The aim here is to find the share of F replaced by Cl at which the longitudinal speed of sound of NaF (rock salt) reaches 5.7 km/s, within 0.1 km/s. The calculations use PBE in VASP. The settings available for the runs were 0, 25, 50, 75 and 100 %, and no others.

We start at 25 %, which gives 5.2 km/s. This is too low, but a single point does not show the direction, so we make a second run at 0 %. The result is 5.7 km/s. With this result inside the tolerance, we can stop the search.